We look for the strain along [1-100] under uniaxial stress at which SiC (R3m) has a uniaxial stress of 14.4 GPa (to within 1.0 GPa), using r2SCAN in the unnamed code. Runs can be performed at -3, -1.5, +1.5 and +3 %, but not at any intermediate setting.

The first calculation, at -3 %, yields -15.5 GPa. The value we have is too low, and more stretching needs more tensile stress. This places the next run at -1.5 %, which returns -7.6 GPa. A straight line through the last two runs reaches the target at about +2.7 %. The nearest available setting, +3 %, gives 14.3 GPa. That result meets the target of 14.4 GPa within the tolerance, and we stop after three runs.